### Finding a crystal with a chosen maximum zone-centre phonon frequency without LO shift among crystals of two elements

The question is which of 15 crystals of two elements reaches a maximum zone-centre phonon frequency without LO shift of 101 cm⁻¹, to within 10 cm⁻¹. Each candidate is calculated in turn using PBE+D3(BJ) in CP2K. Earlier calculations give the following values of volume per atom for the candidates.

```
candidate	structure	volume per atom (Å³)
AlAs	zinc blende	22.91
KI	rock salt	43.05
RbI	rock salt	49.81
CsI	rock salt	57.51
Ag2Se	I4/mmm	21.14
CuSn4	Ccce	24.04
ZnTe	P6_422	25.58
LiAu2	P6/mmm	17.06
ZnS	rock salt	16.01
AgTe	zinc blende	30.88
SnSe2	CdI2 type	25.82
Ge3Sn	P3m1	26.29
Sn2P	I4_1/amd	23.49
AlN	zinc blende	10.39
Sn2N	I4_1/amd	18.78
```

Earlier results for crystals of two elements show that those with a larger volume per atom mostly have a lower maximum zone-centre phonon frequency without LO shift. This was used to guide the choice of the next candidate.

We start with CuSn4, which gives a maximum zone-centre phonon frequency without LO shift of 153 cm⁻¹. This is too high, so a crystal with a larger volume per atom is next: Ge3Sn, whose volume per atom is 26.29 Å³. It gives 265 cm⁻¹. Against the rule of thumb, Ge3Sn gives a result further from the target. The volume per atom alone therefore does not decide the outcome, and the search goes on. Since the value is too high, the next candidate is KI, with a larger volume per atom of 43.05 Å³. Its result is 108 cm⁻¹. This crystal is therefore the one the search was looking for.